Setting the lattice parameter a of Au (fcc) through the share of Au replaced by Pd

For Au (fcc), a lattice parameter a of 3.90 Å is wanted, within 0.01 Å. The share of Au replaced by Pd that gives it is found from EAM calculations in LAMMPS. Available settings: 0, 25, 50, 75 and 100 %. No other settings can be run.

The first run is made at 75 %. It gives 3.94 Å. This result is too high. To find the direction, a second run is needed. At 25 %, it gives 4.03 Å. From a linear estimate, the target is expected near 97 %. So 100 % is used, as the closest setting. The result is 3.89 Å. This is within the tolerance, and the search ends.